With r2SCAN in VASP, the formation energy of 14 crystals that contain zinc is calculated in turn to find one within 0.04 eV/atom of -0.91 eV/atom.

Known values of mean nearest-neighbour distance from earlier calculations:

| candidate | structure | mean nearest-neighbour distance (Å) |
|---|---|---|
| Zn2SeS | R3m | 2.362 |
| Zn2Pb6Se5S3 | Pm | 2.687 |
| ZnCdHgSe3 | Imm2 | 2.567 |
| Zn2Cd2TeSeS2 | Amm2 | 2.466 |
| ZnGaIn3CdO8 | R3m | 2.066 |
| Zn3PbS4 | Pm-3m | 2.667 |
| ZnPb2Te3 | I4/mmm | 2.885 |
| Zn3P2 | Pn-3m | 2.445 |
| ZnAlSbS | R3m | 2.423 |
| Mg3Zn5CdSe9 | P31m | 2.485 |
| Zn2CdSe3 | Cmc2_1 | 2.487 |
| ZnIn5 | R32 | 3.234 |
| ZnSn3 | P6_3/mmc | 3.178 |
| Mg3ZnTe4 | P-43m | 2.720 |

The choice is guided by earlier results for crystals that contain zinc: where the mean nearest-neighbour distance is larger, the formation energy is mostly higher as well. The first result, for Zn3PbS4, is -0.48 eV/atom. This is more than the target, which points toward a smaller mean nearest-neighbour distance. Zn3P2, with 2.445 Å, gives -0.07 eV/atom. Moving to Zn3P2 took the result away from the target, so the mean nearest-neighbour distance is only a rough guide. The search goes on. Since the result is too high, the next candidate has a smaller mean nearest-neighbour distance. This is Zn2SeS, with 2.362 Å. Its result: -0.90 eV/atom. This is the crystal that was looked for, and the search ends.